## Locating a prescribed substitution energy among zirconium-doped crystals that contain molybdenum

We seek, among 10 zirconium-doped crystals that contain molybdenum, one whose substitution energy is 0.639 eV within 0.040 eV, calculating the substitution energy of one candidate at a time with MACE-MPA-0 in MACE. The table lists the distance to the site's neighbours of each candidate as obtained in earlier calculations.

<table>
<tr><th>candidate</th><th>crystal structure</th><th>defect</th><th>mean distance to neighbours (Å)</th></tr>
<tr><td>MoN</td><td>P6_3mc</td><td>Zr-doped, cell of 32 atoms</td><td>2.245</td></tr>
<tr><td>TiAl3Mo3</td><td>R3</td><td>Zr-doped, cell of 35 atoms</td><td>2.828</td></tr>
<tr><td>WMoSi2Ge2</td><td>Amm2</td><td>Zr-doped, cell of 36 atoms</td><td>2.738</td></tr>
<tr><td>Ta5W4Mo</td><td>P4/mmm</td><td>Zr-doped, cell of 40 atoms</td><td>2.842</td></tr>
<tr><td>HfMoCN</td><td>P3m1</td><td>Zr-doped, cell of 36 atoms</td><td>2.341</td></tr>
<tr><td>TaMo4</td><td>I4/m</td><td>Zr-doped, cell of 25 atoms</td><td>2.804</td></tr>
<tr><td>W7Mo</td><td>C2/m</td><td>Zr-doped, cell of 24 atoms</td><td>2.794</td></tr>
<tr><td>TiTaMo6</td><td>P4/mmm</td><td>Zr-doped, cell of 32 atoms</td><td>2.789</td></tr>
<tr><td>TiMo</td><td>CsCl type</td><td>Zr-doped, cell of 32 atoms</td><td>2.811</td></tr>
<tr><td>HfMoC2</td><td>P-3m1</td><td>Zr-doped, cell of 36 atoms</td><td>2.349</td></tr>
</table>

For zirconium-doped crystals that contain molybdenum, earlier results indicate that distance to the site's neighbours and substitution energy mostly rise together: a larger distance to the site's neighbours usually means a higher substitution energy. The next candidate is picked on this basis.

First candidate: Zr-doped WMoSi2Ge2, with a substitution energy of -0.389 eV. The result falls short of the target. Next: Zr-doped Ta5W4Mo, whose distance to the site's neighbours is larger (2.842 Å). Result: 0.772 eV. The linear estimate for the distance to the site's neighbours is about 2.830 Å, and of the remaining candidates Zr-doped TiAl3Mo3 comes nearest, with 2.828 Å. It gives 0.660 eV. This meets the target of 0.639 eV, so the search ends with this crystal.